### Search over the biaxial strain in the (001) plane for a specified mean nearest-neighbour distance in Mn3AgN (P-4m2)

For Mn3AgN (P-4m2), we look for the biaxial strain in the (001) plane giving a mean nearest-neighbour distance of 2.0811 Å, accepting results within 0.0010 Å. The calculations use PBEsol in VASP. Only the settings -2, -1, 0, +1 and +2 % are available for runs in this workflow.

At 0 %, the initial run yields 2.0753 Å.

Because stretching a crystal usually moves its atoms apart and the current value is too low, the workflow selects +2 % as the next setting. It returns 2.0863 Å.

The last two runs, joined by a straight line, point to about +1.1 %. Running at the nearest available setting, +1 %, gives 2.0807 Å.

As this falls within the tolerance, the search is complete after three runs.